Target: a volume per atom of 13.0 Å³, within 0.2 Å³, from a pool of 11 crystals that contain tungsten. Each run covers one candidate, using PBE in VASP. Each candidate's mean atomic mass is known beforehand and given below.

| candidate | structure | mean atomic mass (u) |
|---|---|---|
| NbW4Si9Ge | I4mm | 77 |
| WMoSi4 | Cmme | 65 |
| Nb4WC2N3 | P-6m2 | 62 |
| TiWC | Pna2_1 | 81 |
| Zr3HfW2N6 | P-3m1 | 75 |
| NaLiCuW2O8 | P1 | 45 |
| Zr3Co2WSi3 | Amm2 | 73 |
| WSiC2 | P-4m2 | 59 |
| AgW3 | P2/m | 165 |
| Sr2PtWO6 | I4/m | 65 |
| Co2W4C | Fd-3m | 124 |

Guiding the search is a trend seen earlier in crystals that contain tungsten, whose members with a higher mean atomic mass mostly show a larger volume per atom.

First up is Nb4WC2N3: 11.0 Å³. Since the result falls short, the next pick has a higher mean atomic mass: TiWC at 81 u, yielding 12.6 Å³. Below target, so we choose a higher mean atomic mass. Co2W4C (124 u) gives 12.9 Å³. Target met: Co2W4C yields 12.9 Å³, using three runs in total.